Comparing crystals of three elements against a target formation energy

This brief searches 12 crystals of three elements for one whose formation energy is -0.261 eV/atom, to within 0.030 eV/atom. Each candidate is calculated in turn with PBE, using Quantum ESPRESSO. The mean nearest-neighbour distance of each candidate is known from earlier calculations and is listed below.

```
candidate,structure,mean nearest-neighbour distance (Å)
Hg2Ru2O7,Fd-3m,2.02
ZrHfSi4,Pmma,2.58
AlB3N4,P-43m,1.65
HfTiSi2,Pmmm,2.70
TaNbBi2,Imm2,2.89
Pb2TeSe,P3m1,3.02
NbCr3N4,P4/mmm,2.07
Sc4Zr3O12,R-3,2.08
TaW2Si6,C2/m,2.64
LaMgTl,P-62m,3.15
Al3Sb2As,Imm2,2.56
TaV2N3,P-6m2,2.11
```

Within crystals of three elements, those with a larger mean nearest-neighbour distance have mostly shown a higher formation energy in earlier results, and this guides the search.

The first candidate is NbCr3N4, and its formation energy comes out as -0.539 eV/atom.

This is too low, so a crystal with a larger mean nearest-neighbour distance is tried next: TaV2N3, whose mean nearest-neighbour distance is 2.11 Å. It gives -1.121 eV/atom.

Against expectation, TaV2N3 gives a value further from the target, so the mean nearest-neighbour distance is only part of the picture. The search continues. Since the value is too low, we turn to Al3Sb2As, with a larger mean nearest-neighbour distance of 2.56 Å. The result is -0.261 eV/atom.

That matches the target of -0.261 eV/atom, so this is the crystal that was sought.